**Finding the right formation energy among crystals of three elements**

The goal was to find, among 13 crystals of three elements, a crystal with a formation energy of -0.735 eV/atom, give or take 0.090 eV/atom. Candidates were calculated one by one with PBE in the unnamed code.

Earlier calculations had already given the mean nearest-neighbour distance of each candidate, as listed below.

```
candidate  structure  mean nearest-neighbour distance (Å)
Cr2MoN3         Immm                               2.0644
FeCuSi4         R-3m                               2.3140
LaAl3Pd         I4mm                               2.6544
TaInO4          P2/c                               1.9789
ReMoO6        P6/mmm                               1.8873
Hf3TiO8        P-4m2                               2.0272
Ag5PdSn2        Pmm2                               2.9080
TaNb3N4           Pm                               2.0527
ZrTeO          P2_13                               2.4043
MoSnS4          Imma                               2.4490
MnCo2Pt         Pmm2                               2.5060
Hg2PdPt         C2/m                               2.8223
SnCO4           P2_1                               1.5944
```

For crystals of three elements, earlier results suggested that a larger mean nearest-neighbour distance usually meant a higher formation energy, so the search followed that lead.

The first candidate was FeCuSi4, with a formation energy of -0.125 eV/atom.

Since the value was above the target, TaNb3N4 was tried next, with a smaller mean nearest-neighbour distance of 2.0527 Å. The result was -0.764 eV/atom.

This was the crystal in question, since its value lay within the tolerance of the target.